What pressure brings the minimum direct gap of H4CSN2 (Pmc2_1) to 3.599 eV? We accept anything within 0.010 eV and find it with r2SCAN+D3(BJ)-ATM calculations in the unnamed code. Keep in mind that runs are possible only at 0, 1, 2 and 4 GPa, and at no other setting.

A first run at 0 GPa gives 3.712 eV.

Starting at the edge of the available settings gave a value above what we want. Nothing lies past that edge, so the search can only continue inward, with 2 GPa. That run gives 3.592 eV. This is close enough to 3.599 eV, and we can stop after two runs.